This search finds the share of Ni replaced by Ag that gives NiPd (C2/m) a lattice parameter a of 8.7996 Å, within 0.0010 Å. Each run is a PBEsol calculation in the unnamed code. Only the settings 0, 5.56, 8.33 and 12.5 % can be computed.

A first calculation at 0 % returns 8.7787 Å. An extreme setting was tried first and returned a value below the target. The search continues on the one side left, with 5.56 %, which gives 8.7911 Å. A straight line through the last two runs reaches the target at about 9.4 %. The nearest available setting, 8.33 %, gives 8.8001 Å. The value falls within the tolerance, and no further runs are needed.